# Films with (111) faces: selection by surface energy

Calculations with r2SCAN in VASP are made for one candidate at a time to find which of 9 films with (111) faces has a surface energy of 1.00 J/m² to within 0.04 J/m². The candidates and their mean nearest-neighbour distances, as obtained in earlier calculations, are listed here.

```
candidate,crystal structure,film,mean nearest-neighbour distance (Å)
Al3Cu(111),Cu3Au type,9.0 Å,2.671
Th3Y(111),Cu3Au type,5.7 Å,3.407
Au(111),fcc,9.5 Å,2.904
Ba(111),fcc,3.6 Å,4.562
Ga2Au(111),antifluorite,10.5 Å,2.636
Ca2Si(111),antifluorite,8.3 Å,3.096
CoSi2(111),fluorite,15.3 Å,2.288
HgPt3(111),Cu3Au type,9.2 Å,2.791
Ni(111),fcc,4.1 Å,2.411
```

For films with (111) faces, earlier results link a larger mean nearest-neighbour distance to a mostly lower surface energy. The next candidate is chosen on that basis. Ni(111) is calculated first and gives 2.13 J/m². Too high. Moving to a larger mean nearest-neighbour distance, Th3Y(111) (3.407 Å) is calculated and yields 1.01 J/m². This crystal meets the target, and no further candidates need to be checked.